We search 11 crystals of space group C2/m for a volume per atom of 22.24 Å³, within 0.50 Å³, calculating one candidate after another with vdW-DF-cx in SIESTA 5.4.2.

This table gives the known mean atomic mass for every candidate.

| candidate | mean atomic mass (u) |
|---|---|
| LiNbO3 | 29.6 |
| HgPSe3 | 93.7 |
| Sc5InN6 | 35.3 |
| ZrHf3Se8 | 104.9 |
| GeSnSb4Te8 | 121.4 |
| Hg2Pb3S5 | 118.3 |
| GeSiC2 | 31.2 |
| HfSnS4 | 70.9 |
| Hf3SnSe8 | 107.2 |
| Ba2LaNbO6 | 60.2 |
| Ge2OF2 | 39.9 |

The choice follows a trend seen for crystals of space group C2/m. Earlier results show that a higher mean atomic mass mostly comes with a larger volume per atom.

1. Starting with HgPSe3, we get 25.27 Å³.
2. That is too high, so the next pick has a lower mean atomic mass: HfSnS4, at 70.9 u. It gives 22.37 Å³.

That matches the target 22.24 Å³ within the tolerance, so this is the crystal we wanted.